The search covers 10 crystals that contain zirconium. Formation energy is calculated successively with PBE in VASP until a value within 0.090 eV/atom of -2.850 eV/atom is found. Table: mean nearest-neighbour distance per candidate, from earlier calculations.

```
candidate            mean nearest-neighbour distance (Å)
Zr5Bi3As (P6_3/mcm)                                 2.91
ZrInAuPd (P4mm)                                     2.90
Zr3Hf2S10 (I4/mmm)                                  2.70
ZrSiS4 (Cmmm)                                       2.37
Sc4ZrTi2O12 (R-3)                                   2.01
Zr3C2N (Immm)                                       2.33
BaSrZr2Se6 (P-6m2)                                  2.87
ZrHfPb2S6 (Pmm2)                                    2.52
Zr2TiNiSi4 (Pm)                                     2.51
SrZr2PbO6 (Cm)                                      2.14
```

For crystals that contain zirconium, earlier results indicate that the formation energy is mostly higher where the mean nearest-neighbour distance is larger. Candidates are selected accordingly. The search starts with Zr3C2N, which gives -1.253 eV/atom. Too high. Next candidate with a smaller mean nearest-neighbour distance: Sc4ZrTi2O12 (2.01 Å), result -3.319 eV/atom. Linear estimate from the last two results: mean nearest-neighbour distance ≈ 2.08 Å. Nearest remaining candidate: SrZr2PbO6 (2.14 Å), result -2.893 eV/atom. This crystal fits the search, which ends after three runs.